Goal: a volume per atom of 11.257 Å³ (within 0.020 Å³) for Y2Sc3Al3N8 (Cm), reached by changing the biaxial strain in the (010) plane. Calculations were done with PBE in VASP. Calculations could be set up at -2.4, -1.6, -0.8 and 0 % and at no other settings.

Starting at 0 %, we obtained 11.601 Å³. Because stretching a crystal usually gives it more volume and the last result was too high, the next setting followed directly: -1.6 %. Its run gave 11.373 Å³. A straight line through the last two runs reached the target at about -2.41 %. The nearest available setting was -2.4 %, which gave 11.259 Å³. This was close enough to 11.257 Å³, which ended the search after three runs.